Which of 11 films that contain hafnium has a work function of 4.29 eV, within 0.06 eV? To find out, the work function is calculated with r2SCAN in VASP 6.6.1, one candidate at a time.

Earlier calculations supply one number per candidate, the mean nearest-neighbour distance:

| candidate | crystal structure | film | mean nearest-neighbour distance (Å) |
|---|---|---|---|
| HfMo2Si6(001) | C222 | 19.5 Å | 2.533 |
| HfGe2(001) | Cmcm | 7.5 Å | 2.615 |
| ZrHfN2(11-20) | P-6m2 | 9.4 Å | 2.170 |
| Hf2CN(11-20) | R-3m | 6.4 Å | 2.135 |
| Hf4NbC3N2(010) | Imm2 | 9.0 Å | 2.182 |
| HfNiSn(110) | half-Heusler | 10.8 Å | 2.565 |
| HfTiN2(100) | C2/m | 4.6 Å | 2.028 |
| Zr2Hf3N5(010) | Immm | 6.8 Å | 2.203 |
| Hf4CN3(010) | C2/m | 4.8 Å | 2.204 |
| HfSi(001) | Pnma | 7.8 Å | 2.540 |
| Hf2SeN2(10-11) | P-3m1 | 11.2 Å | 2.205 |

Within films that contain hafnium, earlier results link a larger mean nearest-neighbour distance to a larger work function in most cases. That link steers the choice. We begin with Zr2Hf3N5(010). Its work function comes out as 2.07 eV. The value falls short, which calls for a larger mean nearest-neighbour distance. Next comes HfNiSn(110), with 2.565 Å, and it yields 4.32 eV. That matches the target of 4.29 eV within the tolerance, so the search ends with this crystal.